**Worked solution: matching the work function of MgAu (CsCl type) by choice of thickness of a film with (110) faces**

Question: for which thickness of a film with (110) faces is the work function of MgAu (CsCl type) equal to 4.090 eV, within 0.006 eV? I settle it with calculations at the PBEsol level in GPAW 26.7.0. I can only carry out calculations at 4.6, 6.9, 9.2 and 11.5 Å and at no other setting.

At 11.5 Å I obtain 4.177 eV.
Starting from the extreme setting gave a value that is too high, so I move inward to 9.2 Å. The result is 4.105 eV.
Still not far enough. I move on to 6.9 Å and obtain 4.091 eV.
I am now within the tolerance of the target and stop after three runs.